## Crystals that contain titanium: a search by degree of spin polarisation near the Fermi level

We look for a crystal with a degree of spin polarisation near the Fermi level of 99.6 %, allowing 2.0 %. There are 9 candidates, all crystals that contain titanium. The calculations use PW91 in SIESTA, one candidate at a time. The geometries used here were relaxed with another method, PBE. The table below gives the known mean atomic mass of each candidate.

\begin{tabular}{lrr}
\hline
candidate & structure & mean atomic mass (u) \\
\hline
TiMnCo2 & Heusler & 55 \\
ScTiO3 & R-3c & 28 \\
TiMoN2 & P3m1 & 43 \\
TiTaO4 & I-4m2 & 49 \\
TiVO4 & Cmmm & 27 \\
TiNbO4 & I-4m2 & 34 \\
La2TiFeO6 & P4/mmm & 48 \\
HfTi2PbO6 & R32 & 58 \\
TiVO4 & I-4m2 & 27 \\
\hline
\end{tabular}

The rule for crystals that contain titanium is simple. A higher mean atomic mass mostly comes with a lower degree of spin polarisation near the Fermi level. So mean atomic mass guides the search. TiNbO4 is calculated first. Its degree of spin polarisation near the Fermi level is 74.7 %. The result is below the target. We pick a crystal with a lower mean atomic mass. This is TiVO4 (I-4m2), at 27 u. It gives 97.8 %. This crystal fits. The search stops here.